The task was to find the share of Sc replaced by Ga at which the band gap of Sc3AlO6 (R3) reached 6.36 eV, within 0.09 eV. This was determined with G0W0@PBE calculations in VASP. Structural relaxation had been done separately, with PBE. The available runs covered 0, 33.3, 66.7 and 100 %, and nothing in between or beyond.

The starting point was 66.7 %. The result was 5.28 eV. The result fell short of the target, and a single run did not show which way to go. A second run at 0 % gave 6.65 eV. The target lay between the results at 0 % and 66.7 %, so 33.3 % was run next. It gave 6.33 eV. That value lay within the tolerance, and the search was closed.